Goal: find, among 15 crystals that contain boron, a crystal with an effective electron mass of 0.82 mₑ, within 0.01 mₑ. We run LAK in VASP 6.6.1 on one candidate at a time.

Earlier calculations give us the minimum direct gap for each candidate, listed here:

| candidate | minimum direct gap (eV) |
|---|---|
| AlIn2BN4 (Cm) | 1.118 |
| GaIn4BN6 (P3) | 0.779 |
| In3BN4 (R-3m) | 0.862 |
| AlBAsN (R3m) | 1.351 |
| Ga2InBN4 (Pm) | 1.867 |
| In3BAs2P2 (Pmm2) | 0.468 |
| Ga3B2N5 (I-4m2) | 3.567 |
| AlIn3B2N6 (Cm) | 1.124 |
| B2PN (P-4m2) | 1.131 |
| GaBP2 (P-4m2) | 1.346 |
| InBN2 (P-4m2) | 1.265 |
| Ga2BP3 (I-4m2) | 1.290 |
| In2BN3 (P3m1) | 0.614 |
| B3SbO6 (C2) | 5.017 |
| GaB2PN2 (P3m1) | 1.697 |

Looking at earlier results for crystals that contain boron, we see that a larger minimum direct gap usually comes with a larger effective electron mass. That tells us where to look.

Starting with AlIn3B2N6, the result is 0.22 mₑ.

This is too low. A crystal with a larger minimum direct gap is next. This is Ga3B2N5, with a minimum direct gap of 3.567 eV. It gives 0.33 mₑ.

Too low. Next is B3SbO6, whose minimum direct gap is larger at 5.017 eV, and it gives 0.82 mₑ.

That matches the target of 0.82 mₑ within the tolerance, so this crystal is the one we wanted.